To answer at which strain along [010] under uniaxial stress the mean nearest-neighbour distance of TiSi (Pnma) reaches 2.4643 Å within 0.0009 Å, runs with LDA in VASP 6.6.1 are carried out. Only the settings -1, 0, +1 and +2 % were available for the runs.

At 0 %, the first run yields 2.4523 Å. It is known that stretching a crystal usually moves its atoms apart. With the present value too low, the next run therefore uses +1 %, which yields 2.4580 Å.

From a straight line through the last two points, about +2.1 % should reach the target. Running at the nearest setting, +2 %, gives 2.4640 Å. This is within the tolerance, so the search ends here.